# Tuning the electron affinity of Li2PdH4 (I4/mmm) by varying the thickness of a film with (101) faces

For Li2PdH4 (I4/mmm), an electron affinity of 3.82 eV is wanted, with a tolerance of 0.04 eV. The thickness of a film with (101) faces is changed from run to run, and the electron affinity is calculated each time with PBE in ABINIT 10.8.3. For this question, the settings at which runs can be carried out are 3.7, 7.4, 11 and 14.7 Å, and no others.

To begin with, a calculation is made at 7.4 Å. It gives 3.54 eV. Since the value is too low and the right direction is not yet known, a second run is made at 11 Å. This gives 3.72 eV. The direction of the last step was correct, but a larger change is needed. The calculation is therefore repeated at 14.7 Å, and 3.81 eV is found. The result is close enough to the target, 3.82 eV, and no further runs are needed. In total, three runs were made.